Which of 9 crystals of space group Cmmm that contain oxygen has a band gap of 1.77 eV, within 0.04 eV? The band gap is calculated with LDA in ABINIT, one candidate at a time. The crystal structures were relaxed beforehand with PBE.

Known mean atomic masses of the candidates:

```
candidate  mean atomic mass (u)
GeSnO4                     42.6
Mg3SnO4                    32.0
HfWO4                      71.1
Mg3GeO4                    26.2
VRuO4                      36.0
TiGeO4                     30.7
NbRuW2O8                   57.5
Mg3HgO4                    42.2
TiSiO4                     23.3
```

For crystals of space group Cmmm that contain oxygen, earlier results suggest that a higher mean atomic mass usually comes with a smaller band gap, so the choice follows that trend.

1. We start with NbRuW2O8, which gives 0.00 eV.
2. This is too low, so a crystal with a lower mean atomic mass is taken next: Mg3GeO4, with 26.2 u. It gives 1.78 eV.

Its result lies within the tolerance, so this is the crystal that was looked for.